# Which pressure brings Ti2TaNbCo8 (R3m) to the wanted mean nearest-neighbour distance

I searched for the pressure at which the mean nearest-neighbour distance of Ti2TaNbCo8 (R3m) is 2.426 Å, give or take 0.001 Å, using PBEsol in VASP. For the setting itself, the options are limited to 0, 2.5, 5 and 7.5 GPa.

At 0 GPa, the first result was 2.432 Å.

With the current value too high, and given that pressure usually brings the atoms closer together, the sensible next step was 2.5 GPa. It produced 2.425 Å.

That was close enough, so the search ended after two runs.

Exactly 2.426 Å should lie at about 2.14 GPa, interpolating between the runs.